**Effect of share of Ba replaced by Sr on the volume per atom of BaLiP (P6_3/mmc)**

At which share of Ba replaced by Sr does the volume per atom of BaLiP (P6_3/mmc) reach 21.6 Å³, within 0.2 Å³? Calculations with PBEsol in VASP answer this question. Calculations can only be run at 0, 25, 50, 75 and 100 %.

At 50 %, the first run gives 23.2 Å³. Too high so far. A single run cannot show the direction, so the next run is at 75 %, which gives 22.4 Å³. Drawing a straight line through the last two results puts the target near 100 %, so the next run is at 100 %. It gives 21.6 Å³. That is close enough to 21.6 Å³, so the search stops after three runs.